At which thickness of a hydrogen-capped film with (110) faces does the band gap of Si (diamond) come to 0.970 eV, within 0.060 eV? This was answered with LDA calculations in SIESTA. Runs were possible only at 3.8, 5.8, 7.7 and 9.6 Å.

Run 1 was made at 5.8 Å and gave 1.405 eV. The value was above the target. With a single run the direction was unknown, so a second run followed at 7.7 Å, giving 1.116 eV.

The last step went the right way but not far enough, so the next run was at 9.6 Å. It gave 0.957 eV. The tolerance was met at this point, and the search for 0.970 eV was complete.